The volume per atom of SnBi2S6 (R3) as a function of biaxial strain in the (0001) plane

The aim is to find, by calculation with PBE+D3(BJ) in VASP 6.6.1, the biaxial strain in the (0001) plane for which the volume per atom of SnBi2S6 (R3) equals 25.3 Å³ within 0.1 Å³. Calculations are available at -1, 0, +1 and +2 % and at no other settings.

The first run, at −1 %, gives 24.9 Å³.

With the current result too low, the next step follows from the fact that stretching a crystal usually gives it more volume. That step is 0 %, and its value is 25.3 Å³. This lies within the tolerance of the target, and the search ends after two runs.